We search 11 crystals of the NiAs type for one with a Fermi velocity of 3.09 ×10⁵ m/s, allowing 0.30 ×10⁵ m/s either way. Each candidate is calculated on its own, with PBE in GPAW.

Each candidate's volume per atom is known from earlier calculations, as shown in this table:

```
candidate  volume per atom (Å³)
ZnTe                     24.042
HfP                      18.562
ZrGe                     21.506
CoAs                     13.845
SnPb                     32.881
SnP                      22.233
FeGe                     13.710
GeSb                     24.790
PtPb                     22.993
LiAs                     16.974
NbAs                     17.634
```

For crystals of the NiAs type, a larger volume per atom mostly goes with a higher Fermi velocity, as earlier results show. That helps us decide which candidate to try. For SnPb, the first one we try, the Fermi velocity is 9.60 ×10⁵ m/s. We are above the target, which points to a smaller volume per atom. The next candidate is HfP, with a volume per atom of 18.562 Å³, and it gives 4.42 ×10⁵ m/s. The linear estimate from the last two results is a volume per atom of about 14.886 Å³. Among those left, CoAs is nearest at 13.845 Å³, and its result is 4.47 ×10⁵ m/s. The value for CoAs went the wrong way, even though its volume per atom suggested otherwise. So the volume per atom is not all that counts, and we continue. We are above the target, which points to a smaller volume per atom. The next candidate is FeGe, with a volume per atom of 13.710 Å³, and it gives 3.30 ×10⁵ m/s. This crystal matches the target of 3.09 ×10⁵ m/s, so we are done after four runs.